Question: at what strain along [1-100] under uniaxial stress is the volume per atom of Sn2TeSe (R-3m) equal to 30.418 Å³, within 0.030 Å³? Method: PBE calculations with VASP. The choice is limited to 0, +1.5, +3 and +4.5 %, the only settings at which runs can be made.

A first run at 0 % gives 30.223 Å³. The current value is too low. Since stretching a crystal usually gives it more volume, we choose +3 %, and the result is 30.576 Å³. From the last two runs, a linear estimate puts the target at about +1.7 %. At +1.5 %, the nearest available setting, the result is 30.401 Å³. This meets the target within the tolerance, and the search ends.